Matching a wanted longitudinal speed of sound across crystals that contain zinc

We search 12 crystals that contain zinc for a longitudinal speed of sound of 5.5 km/s, allowing 0.1 km/s. One candidate at a time is calculated with PBE in VASP 6.6.1. Earlier calculations give the volume per atom of each candidate:

```json
[
  {"candidate": "MgZnCd2Se2S2", "structure": "Fmm2", "volume per atom (Å³)": 25.5},
  {"candidate": "ZnS", "structure": "zinc blende", "volume per atom (Å³)": 20.2},
  {"candidate": "Mg2ZnCdSe4", "structure": "P-42m", "volume per atom (Å³)": 26.7},
  {"candidate": "ZnCd2S3", "structure": "I-4m2", "volume per atom (Å³)": 24.0},
  {"candidate": "MgZn2CdO4", "structure": "P3m1", "volume per atom (Å³)": 13.4},
  {"candidate": "ZnHg2Te3", "structure": "Imm2", "volume per atom (Å³)": 34.2},
  {"candidate": "Zn4TeSeO2", "structure": "P-42m", "volume per atom (Å³)": 18.5},
  {"candidate": "Zn4TeSe2O", "structure": "P-42m", "volume per atom (Å³)": 21.7},
  {"candidate": "Mg2Zn2SiGeO8", "structure": "Imm2", "volume per atom (Å³)": 10.2},
  {"candidate": "BaZn2TeC", "structure": "P3m1", "volume per atom (Å³)": 22.8},
  {"candidate": "Zn2SO", "structure": "P-4m2", "volume per atom (Å³)": 15.9},
  {"candidate": "ZnCd2S3", "structure": "P3m1", "volume per atom (Å³)": 24.1}
]
```

Guide for the search: in earlier results for crystals that contain zinc, a larger volume per atom mostly came with a lower longitudinal speed of sound.

1. We start with Zn4TeSe2O and obtain 4.2 km/s.
2. The result is too low. With a smaller volume per atom of 15.9 Å³, Zn2SO is next and gives 5.5 km/s.

The match is within the tolerance, so the search over crystals is complete.